At which share of As replaced by Sb does Al2AsP (Pm) reach a lattice parameter a of 6.951 Å, to within 0.020 Å? This is settled by PET-MAD-S 1.6 calculations run in UPET. We can run at 0, 33.3, 66.7 and 100 %, with nothing in between.

Run 1, at 100 %, comes out at 7.164 Å. With the starting run at the edge of the range and its value too high, all remaining candidates lie on one side. Result for 66.7 %: 7.058 Å. From the last two runs, a linear estimate gives roughly 33 %. The closest setting that can be run is 33.3 %, and it yields 6.948 Å. That is within tolerance, so the search stops here.

Below is the full list of runs, kept in the order in which they were done.

| share replaced (%) | a (Å) |
|---|---|
| 100 | 7.164 |
| 66.7 | 7.058 |
| 33.3 | 6.948 |